# Search among crystals of space group I4/mmm that contain boron for a wanted mean nearest-neighbour distance

One candidate at a time, the mean nearest-neighbour distance is calculated with PET-OMat-S in UPET 0.3.1 until one of 16 crystals of space group I4/mmm that contain boron gives 2.1854 Å within 0.0300 Å. Listed below, the mean atomic mass of every candidate, known beforehand.

\begin{tabular}{lr}
\hline
candidate & mean atomic mass (u) \\
\hline
LaPt2B2C & 93.8 \\
LaCeB8C4 & 29.5 \\
BSb & 66.3 \\
BaZn2B2 & 57.9 \\
LuFe2B2C & 53.4 \\
Pd2BC2 & 49.5 \\
Li2YB2C & 22.7 \\
BaGa2B2 & 59.7 \\
YCo2B2 & 45.7 \\
LaMo2B2 & 70.5 \\
LaGdB8C4 & 30.8 \\
YNi2B2C & 40.0 \\
ErNi2B2C & 53.0 \\
LaB2 & 53.5 \\
LuNi2B2C & 54.3 \\
Pd5B & 90.5 \\
\hline
\end{tabular}

Guide for the search: in crystals of space group I4/mmm that contain boron, earlier results pair a higher mean atomic mass mostly with a larger mean nearest-neighbour distance.

First run on BaZn2B2: 2.4308 Å. A lower mean atomic mass should lower the result. Candidate YCo2B2 (45.7 u) gives 2.1752 Å. That matches the target within tolerance. The search ends with this crystal.